## Choosing the strain along [11-20] under uniaxial stress that gives Mo2SeS3 (P3m1) a wanted volume per atom

The question is at which strain along [11-20] under uniaxial stress the volume per atom of Mo2SeS3 (P3m1) reaches 18.36 Å³, within 0.01 Å³. Calculations with PET-MAD-S 1.6+D3(BJ) in UPET answer it. Runs can be carried out at -0.5, 0, +0.5 and +1 % and at no other settings.

We begin with a run at 0 %. This gives 18.41 Å³. The last value was too high. It is known that stretching a crystal usually gives it more volume. We therefore try -0.5 %. With this setting the result is 18.36 Å³. This meets the target. At -0.5 %, the value is 18.36 Å³.